# Lattice parameter a of Zn (hcp) as a function of share of Zn replaced by Cd

For Zn (hcp), the share of Zn replaced by Cd is varied until the lattice parameter a reaches 2.6617 Å, within 0.0020 Å. Each value comes from SevenNet-l3i5 in SevenNet 0.13.0. Settings available for runs: 0, 2.78, 4.17 and 6.25 %. Intermediate values are not covered.

We start at 4.17 % and obtain 2.6573 Å. The result lies below the target. To find the direction, a second run at 0 % follows, giving 2.6412 Å. From a linear estimate the target lies at about 5.3 %. Running at the nearest setting, 6.25 %, yields 2.6658 Å. The closest result is 2.6658 Å for 6.25 %, which is still outside the tolerance. Its neighbour setting gives a result on the other side of 2.6617 Å, so the target lies between 4.17 % and 6.25 %. A straight line through both results crosses the target at about 5.2 %.